### Finding the strain along [1-100] under uniaxial stress that gives MgSiO3 (R32) a chosen density

At which strain along [1-100] under uniaxial stress does the density of MgSiO3 (R32) reach 3.770 g/cm³, within 0.004 g/cm³? MACE-MPA-0+D3(BJ) calculations in MACE answer this. The set of possible settings consists of -2.4, -1.2, 0, +1.2 and +2.4 % and nothing in between.

At 0 %, the first calculation yields 3.816 g/cm³.

We know that stretching a crystal usually lowers its density. With the current value too high, this points to +2.4 %, which yields 3.773 g/cm³. The result meets the target 3.770 g/cm³ within the tolerance, and we stop here after two runs.